Calculations with r2SCAN in VASP 6.6.1 were used to determine at which biaxial strain in the (001) plane the mean nearest-neighbour distance of Mg2C3 (Pnnm) comes to 1.6706 Å, within 0.0010 Å. Runs are available at -2, -1, 0, +1 and +2 % and at no other settings, which means the setting in question can only be one of these.

A first calculation at -2 % yields 1.6577 Å.
It is known that stretching a crystal usually moves its atoms apart. With the current value too low, this pointed the search toward 0 %, and the run there gave 1.6703 Å.
The result is within the tolerance of the target, which concludes the search.